At which biaxial strain in the (0001) plane does the minimum direct gap of Tl2SnAs2S6 (P-3) reach 0.917 eV, within 0.020 eV? Calculations with PBE in VASP 6.6.1 are used to answer this question. Within this study, a crystal can be computed at -2.4, -1.2, 0, +1.2 and +2.4 % only.

A first calculation at -1.2 % yields 1.262 eV. Because the value is above the target and its trend is not yet known, the next run is placed at -2.4 %. It gives 1.322 eV. The last step went the wrong way, so the next run is at 0 %, on the other side. It gives 1.139 eV. The two latest results, joined by a straight line, suggest about +2.9 %. At +2.4 %, the closest available value, the calculation gives 0.913 eV. That is close enough to the target of 0.917 eV, so the search stops after four runs.